The density of states near the Fermi level of 12 crystals that contain titanium is computed candidate by candidate at the PW91 level in SIESTA until a value of 0.752 states/eV per atom within 0.020 states/eV per atom is obtained. Values of the mean nearest-neighbour distance from earlier calculations are given below for all candidates.

| candidate | mean nearest-neighbour distance (Å) |
|---|---|
| Ti4CN3 (P4/mmm) | 2.12 |
| TiAg (CsCl type) | 2.84 |
| Ti3Ir3Si2Ge (P-6) | 2.51 |
| TiAlWC (R3m) | 2.29 |
| Ti3VC2N2 (Cm) | 2.10 |
| Ti3Au (Cu3Au type) | 2.88 |
| TiAg (P4/nmm) | 2.85 |
| TiWCN (R3m) | 2.14 |
| HfTi3Si4 (Pm) | 2.52 |
| TiNbO4 (Cmmm) | 2.00 |
| Sr2TiOsS6 (I4/m) | 2.52 |
| TiAl2Rh (P4/mmm) | 2.77 |

The choice of candidates is guided by earlier results for crystals that contain titanium, in which those with a larger mean nearest-neighbour distance mostly show a higher density of states near the Fermi level.

Calculation of the first candidate, TiWCN, gives 0.349 states/eV per atom. A larger mean nearest-neighbour distance is sought next because the value is too low, and HfTi3Si4, with a mean nearest-neighbour distance of 2.52 Å, gives 0.305 states/eV per atom. Contrary to expectation, the result for HfTi3Si4 departs further from the target. The mean nearest-neighbour distance thus provides only a partial guide, and the search goes on. A larger mean nearest-neighbour distance is sought next because the value is too low, and Ti3Au, with a mean nearest-neighbour distance of 2.88 Å, gives 1.673 states/eV per atom. A smaller mean nearest-neighbour distance is sought next because the value is too high, and TiAl2Rh, with a mean nearest-neighbour distance of 2.77 Å, gives 0.755 states/eV per atom. This crystal is therefore the one sought, and the search was ended after four runs.